# Screening crystals that contain zinc for a target volume per atom

Among 8 crystals that contain zinc, the search is for one with a volume per atom of 28.581 Å³ within 0.500 Å³, using PBE+D3 calculations in GPAW, one candidate at a time.

For every candidate, the known mean atomic mass is given in the following table.

\begin{tabular}{lr}
\hline
candidate & mean atomic mass (u) \\
\hline
Mg3ZnO4 (Cmmm) & 25 \\
Zn3HgS4 (P-43m) & 66 \\
MgZnO2 (P-4m2) & 30 \\
ZnHg3S4 (P-43m) & 99 \\
Mg3ZnSe4 (P4/mmm) & 57 \\
ZnO (zinc blende) & 41 \\
Zn2TeS (R3m) & 73 \\
Zn2HgTe2Se (P3m1) & 111 \\
\hline
\end{tabular}

Earlier results for crystals that contain zinc show that those with a higher mean atomic mass mostly have a larger volume per atom, and this guides the choice. A first calculation, for Mg3ZnO4, yields a volume per atom of 9.505 Å³. The value lies below the target, so the search turns to a higher mean atomic mass and takes Zn2HgTe2Se, at 111 u. This gives 28.449 Å³. This crystal is the one the search was looking for, found after two runs.